## Selection of a crystal by elastic constant C12 from crystals of three elements

We sought, among 13 crystals of three elements, a crystal with an elastic constant C12 of 19.5 GPa to within 2.0 GPa. Candidates were calculated one after another with PBEsol+D3 using GPAW 26.7.0. As a starting point, the table below lists the mean nearest-neighbour distance of each candidate as obtained in earlier calculations.

```json
[
  {"candidate": "Ga3AsP2 (P3m1)", "mean nearest-neighbour distance (Å)": 2.375},
  {"candidate": "CsNa2Bi (Heusler)", "mean nearest-neighbour distance (Å)": 3.489},
  {"candidate": "CsNa2As (Heusler)", "mean nearest-neighbour distance (Å)": 3.301},
  {"candidate": "Mg3ZnSe4 (P-43m)", "mean nearest-neighbour distance (Å)": 2.478},
  {"candidate": "CsNa2Sb (Heusler)", "mean nearest-neighbour distance (Å)": 3.430},
  {"candidate": "CsGeBr3 (cubic perovskite)", "mean nearest-neighbour distance (Å)": 2.947},
  {"candidate": "Cd3Te2Se (I-4m2)", "mean nearest-neighbour distance (Å)": 2.695},
  {"candidate": "CsZnCl3 (cubic perovskite)", "mean nearest-neighbour distance (Å)": 2.674},
  {"candidate": "CsCdBr3 (cubic perovskite)", "mean nearest-neighbour distance (Å)": 2.952},
  {"candidate": "SiGeC6 (P-4m2)", "mean nearest-neighbour distance (Å)": 1.696},
  {"candidate": "CsNa2P (Heusler)", "mean nearest-neighbour distance (Å)": 3.235},
  {"candidate": "Zn3Te2Se (I-4m2)", "mean nearest-neighbour distance (Å)": 2.520},
  {"candidate": "Al3AsP2 (P3m1)", "mean nearest-neighbour distance (Å)": 2.373}
]
```

Among crystals of three elements, a larger mean nearest-neighbour distance has mostly been found together with a lower elastic constant C12 in earlier results, and the selection of candidates was guided accordingly. The search started with CsZnCl3, whose elastic constant C12 comes out as 31.6 GPa. To lower the result, we selected a crystal with a larger mean nearest-neighbour distance: CsCdBr3, at 2.952 Å. Its calculation yields 20.3 GPa. With the tolerance met, this crystal is identified as the one sought.